Among 11 films with (11-20) faces that contain nitrogen, a crystal with an ionisation energy of 4.96 eV, within 0.07 eV, was sought. Candidates were calculated one after another using PBE in VASP.

The following values of mean nearest-neighbour distance, one per candidate, came from earlier calculations.

```
candidate         crystal structure                    film  mean nearest-neighbour distance (Å)
ZnSiN2(11-20)                  P3m1                   4.6 Å                               1.7631
In3SbAsN(11-20)                P3m1                   8.3 Å                               2.4467
Sc3AlN4(11-20)                 R-3m                   4.7 Å                               2.0663
AlGaAsN(11-20)                 P3m1                   5.3 Å                               2.0342
MgSnN2(11-20)                  P3m1                   3.5 Å                               1.9694
AlGaIn2N4(11-20)               P3m1                   8.4 Å                               1.9546
Al3B3AsN5(11-20)                  –  9 Å, As at the surface                               1.6480
BN(11-20)                  wurtzite                  11.5 Å                               1.5231
Sc3InN4(11-20)                 R-3m                   8.1 Å                               2.1573
TiHgN2(11-20)                  P3m1                   5.1 Å                               1.8968
Ga2PN(11-20)                   P3m1                   5.3 Å                               2.0238
```

The choice was guided by earlier results for films with (11-20) faces that contain nitrogen: in most of them, a larger mean nearest-neighbour distance came with a lower ionisation energy. Starting with AlGaIn2N4(11-20), the result was 5.37 eV. The value was too high. The search moved to a larger mean nearest-neighbour distance with Sc3AlN4(11-20) (2.0663 Å), which gave 3.44 eV. The last two results, joined by a straight line, suggested a mean nearest-neighbour distance of about 1.9783 Å. The next run was therefore for MgSnN2(11-20), at 1.9694 Å, and gave 5.53 eV. A straight line through the last two results gave about 1.9958 Å for the mean nearest-neighbour distance at the target. The candidate left closest to this was Ga2PN(11-20), at 2.0238 Å, and it gave 5.41 eV. The result was above the target, so the next candidate had a larger mean nearest-neighbour distance. This was AlGaAsN(11-20) (2.0342 Å), which gave 4.99 eV. Its result lay close enough to the target of 4.96 eV, so this was the crystal that was looked for.